Setting the minimum direct gap of Y2TaNbO8 (C2) by adjusting the biaxial strain in the (001) plane

This search targets a minimum direct gap of 3.987 eV (within 0.010 eV) for Y2TaNbO8 (C2) by varying the biaxial strain in the (001) plane. All runs use PBE in CP2K 2026.2. For the crystal structures, I relied on a prior relaxation performed with PBEsol. Only the settings -2, -1, 0, +1 and +2 % could be computed, so the answer has to be chosen from among them.

The initial run at 0 % gives a value of 3.888 eV. This is too low, and a single run does not show which direction to take, so I run a second calculation at +2 %. It gives 3.991 eV. The result agrees with 3.987 eV within the tolerance, which concluded the search. In total I made two runs.